# Finding the biaxial strain in the (001) plane that gives BaSrTi2O6 (Pmm2) the strain normal to the plane we want

We run the unnamed code with PBEsol on BaSrTi2O6 (Pmm2) and change the biaxial strain in the (001) plane until the strain normal to the plane lands on -1.9 %, within 0.2 %. The runs are limited to -2.4, -1.2, +1.2 and +2.4 %, and nothing in between.

The first run, at +2.4 %, gives -2.2 %. Right now we are too low. Here the physics helps: a crystal that is stretched in a plane usually gets thinner across it. That points us to -1.2 %, which gives 1.6 %. The target falls between what we get at -1.2 % and at +2.4 %. We try +1.2 %, in between, and it gives -1.4 %. No setting does the job. The neighbours +1.2 % and +2.4 % bracket -1.9 %, but both miss the tolerance. Of the two, +2.4 % gets nearest, with -2.2 %. Interpolating linearly between them, we would hit -1.9 % at about +1.9 %.